To find which of 9 films with (010) faces that contain phosphorus reaches an ionisation energy of 5.200 eV to within 0.030 eV, candidates were calculated in turn using PBEsol as implemented in Quantum ESPRESSO.

The band gap of each candidate is known from earlier calculations and is listed in the following table.

| candidate | crystal structure | film | band gap (eV) |
|---|---|---|---|
| AlGaIn3P5(010) | Imm2 | 6.0 Å | 0.26 |
| Al3Ga2AsP4(010) | Cm | 3.9 Å | 1.95 |
| AlIn2Sb2P(010) | Cm | 6.6 Å | 0.28 |
| Ga3AsP2(010) | Imm2 | 17.5 Å | 0.80 |
| Al3Ga2As2P3(010) | Cm | 3.9 Å | 1.89 |
| GaIn2As2P(010) | Cm | 4.2 Å | 1.59 |
| Al2B3P5(010) | Cm | 3.4 Å | 1.48 |
| Ga3In2As3P2(010) | Imm2 | 8.1 Å | 0.80 |
| Al3Ga2P5(010) | Cm | 5.8 Å | 0.39 |

The choice was guided by earlier results for films with (010) faces that contain phosphorus, in which a larger band gap usually accompanied a higher ionisation energy.

A calculation for Ga3AsP2(010), the first candidate, yields 5.102 eV.

This is too low, so a crystal with a larger band gap is taken next: GaIn2As2P(010), with a band gap of 1.59 eV. It gives 5.226 eV.

Its result meets the target of 5.200 eV within the tolerance, which identifies it as the crystal sought.